Matching a target Fermi velocity within crystals of space group F-43m that contain germanium

Which of 16 crystals of space group F-43m that contain germanium has a Fermi velocity of 10.4 ×10⁵ m/s, within 0.3 ×10⁵ m/s? The Fermi velocity is calculated for one candidate at a time with PBEsol in VASP. The following values of volume per atom come from earlier calculations on the candidates.

| candidate | volume per atom (Å³) |
|---|---|
| MnNiAuGe | 14.13 |
| MnAgPtGe | 15.28 |
| Ag2AuGe | 17.06 |
| LiCd2Ge | 19.03 |
| Li2AuGe | 14.50 |
| Zn2AuGe | 16.43 |
| MnCoRhGe | 12.50 |
| CuAgPdGe | 14.53 |
| MnFeCoGe | 11.15 |
| MnNiRuGe | 12.56 |
| ZnAg2Ge | 16.67 |
| MnNiRhGe | 12.69 |
| MnCoNiGe | 11.51 |
| ZnCoRuGe | 12.35 |
| Fe2CoGe | 11.17 |
| Ag2HgGe | 18.51 |

In earlier results for crystals of space group F-43m that contain germanium, volume per atom and Fermi velocity have mostly risen together, a larger volume per atom going with a higher Fermi velocity. This helps decide which candidate to try.

The calculation for MnCoRhGe, the first candidate, gives 5.9 ×10⁵ m/s. The value falls short of the target. Next is Zn2AuGe, which has a larger volume per atom (16.43 Å³), and it gives 9.7 ×10⁵ m/s. By a linear estimate from the last two results, the target lies near a volume per atom of 17.15 Å³. The closest remaining candidate is Ag2AuGe (17.06 Å³), which gives 10.6 ×10⁵ m/s. Since the value is within the tolerance, this crystal is the answer, and no further crystals need to be checked.